Finding the pressure that gives SiO2 (Pa-3) a target band gap

Calculations with vdW-DF3-opt1 in Quantum ESPRESSO 7.5 are used to find out at which pressure the band gap of SiO2 (Pa-3) equals 4.608 eV, to within 0.010 eV. Only the settings 0, 1.5, 3 and 6 GPa can be computed.

At 0 GPa, the first calculation gives 4.321 eV.

The first run used the setting at one end of the available range, and its result was too low. Only settings on one side of it remain, so the next run uses 3 GPa, which gives 4.464 eV.

A straight line through the last two runs reaches the target at about 6.0 GPa. The nearest available setting is 6 GPa, which gives 4.604 eV.

This result is within the tolerance, so the search ends here.